How to set the strain along [001] under uniaxial stress so that AlCu (P-1) reaches a chosen mean nearest-neighbour distance

The question is at which strain along [001] under uniaxial stress the mean nearest-neighbour distance of AlCu (P-1) reaches 2.445 Å, within 0.002 Å. I answered it with r2SCAN calculations in VASP. You can't pick an arbitrary value here. Runs are possible only at -2, -1, 0, +1 and +2 %.

A first calculation at -1 % comes out at 2.439 Å.

At this point the result is too low. The physics helps here: stretching a crystal usually moves its atoms apart. So 0 % is the sensible next step, and it returns 2.448 Å. No setting hits the target. The neighbouring settings -1 % and 0 % give results on either side of 2.445 Å, but neither is within the tolerance. The closer one is 0 %, with 2.448 Å. A straight line between the two results reaches 2.445 Å at about -0.3 %.